## Setting the biaxial strain in the (001) plane to obtain a given in-plane stress for Al2AsP (P-4m2)

Calculations with PBE in Quantum ESPRESSO locate the biaxial strain in the (001) plane at which the in-plane stress of Al2AsP (P-4m2) comes to -1.58 GPa, accepting a deviation of 0.30 GPa. We compute this quantity only at -2.4, -1.2, +1.2 and +2.4 %.

At -2.4 %, the calculation yields -3.04 GPa. With the current value too low, we turn to +1.2 %, because more stretching needs more tensile stress. This run yields 1.36 GPa. A straight line through the last two runs reaches the target at about -1.2 %. The nearest available setting, -1.2 %, gives -1.47 GPa. We reach the target at -1.2 %, where the calculation gives -1.47 GPa.